The search covers 16 crystals of two elements, with the goal of a maximum zone-centre phonon frequency without LO shift of 534.35 cm⁻¹ within 20.00 cm⁻¹. One candidate at a time is calculated with rev-vdW-DF2, run in CP2K.

The mean nearest-neighbour distance of each candidate is already known from earlier calculations and is listed in the table below.

```
candidate   structure  mean nearest-neighbour distance (Å)
InSn             Cmme                               3.2801
TiS3           P2_1/m                               2.2567
ZnAg3      Cu3Au type                               2.8742
BN           P6_3/mmc                               1.4505
PbTe        rock salt                               3.3009
Bi2Te3           R-3m                               3.1576
BaGe2       CdI2 type                               2.8850
TaC          P6_3/mmc                               2.1342
YSn3       Cu3Au type                               3.3651
SiGe3            P3m1                               2.4529
TaS2         P6_3/mmc                               2.4758
CdF2         fluorite                               2.3608
SiGe2           I-4m2                               2.4431
BaO          P6_3/mmc                               2.6534
TaSe2        P6_3/mmc                               2.6111
TaP            I4_1md                               2.5285
```

Among crystals of two elements, a larger mean nearest-neighbour distance has mostly gone together with a lower maximum zone-centre phonon frequency without LO shift in earlier results, and the search uses this as a guide.

The first candidate is Bi2Te3, and its maximum zone-centre phonon frequency without LO shift comes out as 138.44 cm⁻¹.

Since the last result is too low, TaP is chosen next for its smaller mean nearest-neighbour distance of 2.5285 Å. The calculation gives 407.42 cm⁻¹.

A straight line through the last two results puts the target at a mean nearest-neighbour distance of about 2.2316 Å. Of the candidates left, TiS3 (2.2567 Å) comes nearest, and it gave 538.99 cm⁻¹.

That value is close enough to the target of 534.35 cm⁻¹, so this crystal is the one sought.